This section determines the pressure for which Sr2TiSnO6 (Pmm2) has a band gap of 2.16 eV, with a tolerance of 0.01 eV. The calculations were done with VASP at the PBEsol level. Calculations are available only at the following settings: 0, 2.5, 5 and 7.5 GPa.

Run 1 at 0 GPa gives 2.28 eV.

Because the first run was made at an end setting and gave a value above the target, the search can continue on one side only. The next run uses 5 GPa and gives 2.16 eV.

The result is within the tolerance, so no further runs are needed. Total: two runs.